### Screening crystals that contain copper for a target minimum direct gap

The task is to find, among 10 crystals that contain copper, a crystal whose minimum direct gap is 1.0 eV to within 0.1 eV. The minimum direct gap is computed with optB88-vdW in CP2K 2026.2, one crystal after another. The crystal structures had been relaxed with r2SCAN before these calculations. The mean atomic mass is already known for every candidate and is listed below.

| candidate | mean atomic mass (u) |
|---|---|
| Rb2CuSbCl6 (Fm-3m) | 57 |
| GaCuO2 (R-3m) | 41 |
| CaCu2O2 (I4_1/amd) | 40 |
| ZrZnCu2Se4 (I-42m) | 75 |
| Cu3AsSe3 (R3c) | 72 |
| Cu4I3Cl (P-43m) | 84 |
| SrCu2O2 (I4_1/amd) | 49 |
| HfZnCu2Se4 (I-42m) | 86 |
| Cu3PS3 (R3c) | 45 |
| BaCu2O2 (I4_1/amd) | 59 |

For crystals that contain copper, earlier results suggest a simple rule: a higher mean atomic mass usually means a smaller minimum direct gap. We let this rule steer the search.

The first candidate is SrCu2O2, and its minimum direct gap comes out as 1.9 eV.

That is too high, so the next candidate has a higher mean atomic mass: Cu4I3Cl, with 84 u. It gives 1.0 eV.

We have found the crystal we were looking for, after two runs.